This section describes a search over 10 crystals that contain zinc. The target is a minimum direct gap of 3.19 eV, with a tolerance of 0.09 eV, and each minimum direct gap is computed with DD-RSH-CAM in the unnamed plane-wave code, one candidate at a time. Structural relaxation was done beforehand with r2SCAN. For every candidate we already know the mean atomic mass, as listed below.

```json
[
  {"candidate": "ZnGeP2", "structure": "I-42d", "mean atomic mass (u)": 49.99},
  {"candidate": "Zn3BeSeS3", "structure": "R3m", "mean atomic mass (u)": 47.54},
  {"candidate": "ZnAlNO", "structure": "Pmc2_1", "mean atomic mass (u)": 30.59},
  {"candidate": "ZnCd2C3N6", "structure": "C2/m", "mean atomic mass (u)": 34.19},
  {"candidate": "Zn4SeS3", "structure": "Pmm2", "mean atomic mass (u)": 54.58},
  {"candidate": "Zn3CdSeS3", "structure": "R3m", "mean atomic mass (u)": 60.46},
  {"candidate": "ZrZnN2", "structure": "P3m1", "mean atomic mass (u)": 46.15},
  {"candidate": "ZnS", "structure": "P6_3mc", "mean atomic mass (u)": 48.72},
  {"candidate": "MgZn3SeS3", "structure": "R3m", "mean atomic mass (u)": 49.45},
  {"candidate": "Zn3HgSeS3", "structure": "R3m", "mean atomic mass (u)": 71.49}
]
```

In crystals that contain zinc, as earlier results show, the minimum direct gap mostly decreases as the mean atomic mass becomes higher. This served as our guide in the search. Our first candidate, ZnCd2C3N6, gives a minimum direct gap of 4.69 eV. The result is above the target. We therefore pick Zn4SeS3, whose mean atomic mass is higher at 54.58 u, and obtain 3.55 eV. A straight-line estimate through the latest two results gives a mean atomic mass of about 61.02 u. Of the candidates not yet calculated, Zn3CdSeS3 lies nearest, at 60.46 u, and yields 3.14 eV. That matches the target of 3.19 eV, and the search stops after three runs.